Screening films that contain aluminium by ionisation energy

Goal: among 10 films that contain aluminium, one with an ionisation energy of 4.652 eV, within 0.050 eV. Candidates run one by one with PBEsol+D3 in GPAW 26.7.0. The input structures are PBE relaxed structures. Band gap for each candidate, from earlier calculations:

| candidate | crystal structure | film | band gap (eV) |
|---|---|---|---|
| LiAlO2(001) | P4_12_12 | 9.4 Å | 3.766 |
| AlGa3As2P2(010) | Cm | 8.0 Å | 1.193 |
| Al3Ga3Sb3As2P(10-10) | P31m | 18.8 Å | 0.477 |
| AlIn2AsP2(11-20) | P3m1 | 8.3 Å | 1.385 |
| AlGaInAs3(11-20) | P3m1 | 4.2 Å | 1.679 |
| Al2PN(11-20) | P3m1 | 5.2 Å | 1.349 |
| GaAlP2(100) | P-4m2 | 9.7 Å | 0.958 |
| GaAlAs2(11-20) | – | 10 Å, As at the surface | 0.783 |
| GaAlN2(100) | Pmn2_1 | 9.5 Å | 2.335 |
| Al5Ga5As6P4(11-20) | – | 10 Å, P at the surface | 0.791 |

For films that contain aluminium, earlier results link a larger band gap mostly to a higher ionisation energy, which guides the next choice. Run 1 is AlGaInAs3(11-20), with ionisation energy at 5.399 eV. This is too high, so a crystal with a smaller band gap is taken next: Al3Ga3Sb3As2P(10-10), whose band gap is 0.477 eV. It gives 4.582 eV. The last two results, joined by a straight line, reach the target at a band gap of approximately 0.580 eV. The next candidate is therefore GaAlAs2(11-20) (0.783 eV), giving 5.185 eV. The search ended without a match after three runs. From the results so far and the search rule, the wanted crystal should have a band gap between 0.477 eV and 0.783 eV, but no untried candidate falls in that range. The closest result was that of Al3Ga3Sb3As2P(10-10), at 4.582 eV.